Task: among 8 crystals of space group I4_1/a, find one with a volume per atom of 9.550 Å³, within 0.200 Å³. Each candidate is calculated separately with r2SCAN in the unnamed plane-wave code. Each candidate's mean atomic mass is given below. It does not need to be calculated:

```
candidate  mean atomic mass (u)
Li4HN                       7.1
SrMoO4                     41.3
MgMoO4                     30.7
CaMoO4                     33.3
BaMoO4                     49.5
CaSeO4                     30.5
ScNbO4                     33.6
WPbO4                      75.8
```

In earlier results for crystals of space group I4_1/a, crystals with a higher mean atomic mass mostly show a larger volume per atom. That is the rule used here to select candidates.

First, BaMoO4 is calculated, giving 16.763 Å³. With the value above the target, Li4HN is chosen for its lower mean atomic mass of 7.1 u. It yields 9.565 Å³. That is within the tolerance, so this crystal is the answer, found after two runs.